### Tuning ScAlGa2O6 (P1) to a wanted volume per atom by varying the biaxial strain in the (100) plane

At what biaxial strain in the (100) plane does ScAlGa2O6 (P1) reach a volume per atom of 10.777 Å³, to within 0.007 Å³? Calculations with r2SCAN in the unnamed plane-wave code can settle this. The choice is limited to 0, +0.5, +1 and +1.5 %, so any answer has to be one of those.

Starting at +0.5 %, the run gives 10.829 Å³. At this point the result is too high. The physics helps here: stretching a crystal usually gives it more volume. So 0 % is the sensible next step, and it returns 10.779 Å³. The result is within the tolerance around the target, which ends the search after two runs.